The density of AlGa5InSb7 (R3m) is to be brought to 4.984 g/cm³, within 0.008 g/cm³, by adjusting the biaxial strain in the (10-10) plane. Each run is a PBE calculation in VASP. The available runs are limited to the settings 0, +0.8, +1.6 and +2.4 %.

Starting at 0 %, one obtains 5.147 g/cm³. The value so far is too high. Since stretching a crystal usually lowers its density, the next setting is +1.6 %, which gives 5.034 g/cm³. A linear estimate from the last two results places the target near +2.31 %. The closest setting that can be used is +2.4 %, which yields 4.979 g/cm³. This falls within the tolerance of the target, so the search ends.

For reference, the runs are set out below in the order in which they were made.

| strain (%) | density (g/cm³) |
|---|---|
| 0 | 5.147 |
| 1.6 | 5.034 |
| 2.4 | 4.979 |